The question was which of 16 crystals that contain selenium has a bulk modulus of 22 GPa, within 1 GPa. We calculated the bulk modulus for one candidate at a time with r2SCAN+D3(BJ) in VASP 6.6.1.

Values of formation energy for all candidates were available from earlier calculations:

| candidate | structure | formation energy (eV/atom) |
|---|---|---|
| TiSeS | P3m1 | −1.446 |
| SiSe2 | CdI2 type | −0.394 |
| Ga4TeSeS2 | P3m1 | −0.630 |
| SnSe2 | CdI2 type | −0.441 |
| Al2TeSe | P3m1 | −0.584 |
| TaPtSe4 | P-3m1 | −0.652 |
| W3SeS5 | Cm | −0.918 |
| Sb2TeSe2 | C2/m | −0.239 |
| Zr2SeS3 | P-3m1 | −1.793 |
| Sb2Se3 | R-3m | −0.276 |
| TeSe | C2 | −0.022 |
| ZrSeS | P-3m1 | −1.524 |
| Sb4TeSe5 | Cm | −0.256 |
| HfSeS | P-3m1 | −1.724 |
| BiSbSe2S | P2/m | −0.378 |
| WSeS | Cm | −0.797 |

Among crystals that contain selenium, a higher formation energy had mostly gone with a lower bulk modulus in earlier results, and we chose candidates accordingly.

A first calculation for Ga4TeSeS2 gave 32 GPa.

This was too high, so a crystal with a higher formation energy came next: TeSe, whose formation energy is −0.022 eV/atom. It gave 22 GPa.

This crystal met 22 GPa, which ended the search after two runs.